Adjustment of biaxial strain in the (0001) plane to reach a specified density for In6PN5 (P3m1)

The biaxial strain in the (0001) plane required for the density of In6PN5 (P3m1) to reach 6.48 g/cm³, within a tolerance of 0.01 g/cm³, is located by a series of PBEsol runs in VASP 6.6.1. The accessible settings were limited to -1.6, -0.8, 0, +0.8 and +1.6 %, and no intermediate values were considered.

The search is started at -0.8 %, where 6.54 g/cm³ is obtained. +0.8 % was tried next, because the value so far was too high and stretching a crystal usually lowers its density. It gave 6.41 g/cm³. A straight line through the last two runs reaches the target at about -0.06 %. The nearest available setting, 0 %, gives 6.48 g/cm³. The result falls within the tolerance, and the search was terminated at this point.